**Going through crystals that contain ruthenium to match a density of states near the Fermi level**

Let's search 12 crystals that contain ruthenium for one whose density of states near the Fermi level comes to 1.389 states/eV per atom, within 0.050 states/eV per atom, calculating one candidate at a time with PBEsol in GPAW 26.7.0. Before any of these calculations, the crystal structures had been relaxed with PBE, which is another method.

What we have to start with is the mean atomic mass of each one:

| candidate | mean atomic mass (u) |
|---|---|
| RuB4 (Pnnm) | 29 |
| RuMo (R-3m) | 99 |
| Sr2NbRuO6 (I4/m) | 47 |
| AlRhRu (I4mm) | 77 |
| TiTa2NbRu4 (Cmmm) | 113 |
| PdRu4Si (P-6m2) | 90 |
| CuRu2 (P4/mmm) | 89 |
| NiPdPtRu3 (Pmm2) | 111 |
| CoNiRuSi6 (I4mm) | 43 |
| Al3CoPtRu (P4mm) | 73 |
| Cu2Ru (I4/mmm) | 76 |
| RuMoTe2Se2 (P2/m) | 102 |

Here is what guides the choice: among crystals that contain ruthenium, a higher mean atomic mass mostly goes with a higher density of states near the Fermi level, going by earlier results.

The first candidate is CuRu2, and it gives 1.512 states/eV per atom. That is too high, so a crystal with a lower mean atomic mass comes next: AlRhRu, with a mean atomic mass of 77 u. It gives 1.387 states/eV per atom. This is the crystal that meets 1.389 states/eV per atom, and we stop.